## Selection among crystals of space group I4_1/a by longitudinal speed of sound

The search covers 9 crystals of space group I4_1/a. Target: a longitudinal speed of sound of 3.553 km/s, tolerance 0.100 km/s. Each candidate is calculated separately with PBEsol in the unnamed code. The candidates and their known mean atomic mass values are as follows.

<table>
<tr><th>candidate</th><th>mean atomic mass (u)</th></tr>
<tr><td>WPbS4</td><td>86.5</td></tr>
<tr><td>WPbO4</td><td>75.8</td></tr>
<tr><td>WPbSe4</td><td>117.8</td></tr>
<tr><td>NbO2</td><td>41.6</td></tr>
<tr><td>MgMoO4</td><td>30.7</td></tr>
<tr><td>CaWO4</td><td>48.0</td></tr>
<tr><td>Li4AsH</td><td>17.3</td></tr>
<tr><td>Li4PH</td><td>10.0</td></tr>
<tr><td>HfGeS4</td><td>63.2</td></tr>
</table>

For crystals of space group I4_1/a, earlier results show that those with a higher mean atomic mass mostly have a lower longitudinal speed of sound. The next candidate is chosen on this basis.

HfGeS4 is calculated first. Its longitudinal speed of sound is 5.303 km/s. The last value is too high. Moving to a higher mean atomic mass, the next candidate is WPbS4, with 86.5 u. It gives 3.102 km/s. By a linear estimate from the last two results, the target lies at a mean atomic mass near 81.7 u. WPbO4, at 75.8 u, is the closest remaining candidate and gives 3.574 km/s. This crystal meets the target of 3.553 km/s within tolerance. The search ends after three runs.